Search among crystals that contain arsenic for a wanted bulk modulus

The question was which of 11 crystals that contain arsenic would give a bulk modulus of 37.33 GPa, with a tolerance of 2.00 GPa. Candidates were calculated one after the other with PBE+D3(BJ) in VASP 6.6.1. We started from the formation energy of the candidates, which earlier calculations had already provided, as given below.

```
candidate  structure  formation energy (eV/atom)
Cd2AsI           R3m                       -0.28
SbAsTeSe2        R3m                       -0.12
Al2SbAs        P-4m2                       -0.21
LaAsI6            R3                       -1.16
AsPTe3          C2/m                        0.05
GaAs       rock salt                       -0.05
BiAsTe2Se        R3m                       -0.16
BiAsTe2S         R3m                       -0.18
SbAsI6            R3                       -0.59
AsPI6             R3                       -0.45
Sb2AsPO8          Pm                       -1.61
```

Among crystals that contain arsenic, earlier results indicated that the bulk modulus was mostly higher where the formation energy was higher. The search was guided by this.

1. The first candidate was LaAsI6, whose bulk modulus came out at 11.60 GPa.
2. Since the value was too low, the next candidate had a higher formation energy. This was AsPI6, with a formation energy of -0.45 eV/atom, and it gave 12.96 GPa.
3. The value fell short of the target, so the search turned to a crystal with a higher formation energy, AsPTe3 at 0.05 eV/atom. The result was 35.56 GPa.

That result matched 37.33 GPa within the tolerance, so the search stopped after three runs.